A crystal with a change in volume per atom of -0.9 %, within 0.2 %, was searched for among 10 yttrium-doped crystals. To this end, the change in volume per atom was computed with UPET, using PET-OMat-S, for one candidate at a time. Below, the distance to the site's neighbours known from earlier calculations is tabulated for each of the candidates.

```
candidate   crystal structure                     defect  mean distance to neighbours (Å)
Zr4HfO10                 I4/m  Y-doped, cell of 60 atoms                            2.313
BaMn2As2               I4/mmm  Y-doped, cell of 25 atoms                            3.599
La2AlGaO6                I4/m  Y-doped, cell of 40 atoms                            2.702
KCuH3                  I4/mcm  Y-doped, cell of 40 atoms                            2.429
ScAlO3                   Pnma  Y-doped, cell of 40 atoms                            2.366
Zr2HfTiO8                 I-4  Y-doped, cell of 48 atoms                            2.229
Sc2GaIn3N6               P4mm  Y-doped, cell of 48 atoms                            2.385
SrPt2             cubic Laves  Y-doped, cell of 24 atoms                            3.257
AlIn7N8                    Pm  Y-doped, cell of 32 atoms                            2.224
ZrWC                     P3m1  Y-doped, cell of 27 atoms                            2.359
```

The choice of the next candidate was based on earlier results for yttrium-doped crystals, according to which a larger distance to the site's neighbours is mostly accompanied by a smaller change in volume per atom. The first candidate was Y-doped BaMn2As2, for which a change in volume per atom of -3.0 % was obtained. As the value was too low, Y-doped SrPt2 was taken next because of its smaller distance to the site's neighbours of 3.257 Å. A value of -0.9 % was obtained. This crystal is therefore the one that was sought, and the search was ended.